I now ask what pressure brings the lattice parameter c of Ni2BrN (P3m1) to 5.7998 Å, allowing a tolerance of 0.0100 Å. To find out, I carried out a series of PBEsol calculations in VASP 6.6.1. Calculations are available only at the following settings: 0, 5, 10, 15 and 20 GPa.

The run at 20 GPa, with which I began, gives 5.7624 Å. It is known that pressure usually shortens the lattice parameters. With the current value too low, this points me towards 10 GPa, where the result is 5.8901 Å.

On a linear estimate from the last two runs, the target lies at about 17.1 GPa. The next run was therefore at 15 GPa, which is as close as the settings allow, and it gives 5.8232 Å. The search ends without a setting that satisfies the tolerance. I find the target of 5.7998 Å enclosed by the results of the neighbouring settings 15 GPa and 20 GPa, yet both miss it by too much. The closest result is 5.8232 Å, for 15 GPa. Interpolating linearly between the two, I estimate that the target would be reached at about 16.9 GPa.